Adjustment of share of Ti replaced by Zr to set the mean nearest-neighbour distance of TiNiGe (half-Heusler)

Sought: the share of Ti replaced by Zr that gives TiNiGe (half-Heusler) a mean nearest-neighbour distance of 2.4293 Å ± 0.0040 Å. Method: HSE06. Program: the unnamed code. Calculations are available only at 0, 25, 50, 75 and 100 %.

At 100 %, the calculation yields 2.5299 Å. The value from the first run, taken at the outermost setting, was too high. This left one side of the range open, and 75 % was tried next, with the result 2.4852 Å. A straight line through the last two results puts the target near 44 %. At 50 %, the nearest setting available, the value is 2.4691 Å. Since the change was in the right sense but too small, 25 % is tried next, giving 2.4377 Å. A further step in the same direction, to 0 %, gives 2.4266 Å. This meets the target within the tolerance. No further runs were made. Interpolation between the runs puts the exact value of 2.4293 Å at about 6.1 %.